At which pressure does the band gap of NaBr2F (P4/mmm) reach 2.081 eV, within 0.009 eV? Calculations with PBEsol0 in VASP are used to find out. The geometries come from an earlier relaxation with LDA. No setting other than 0, 0.5, 1 and 1.5 GPa is available for a run.

A first calculation at 0 GPa yields 2.218 eV. A value too high at the extreme setting leaves settings on one side only. Of these, 1 GPa comes next. Its result is 2.086 eV. The search ends here, after two runs. The result is within the tolerance.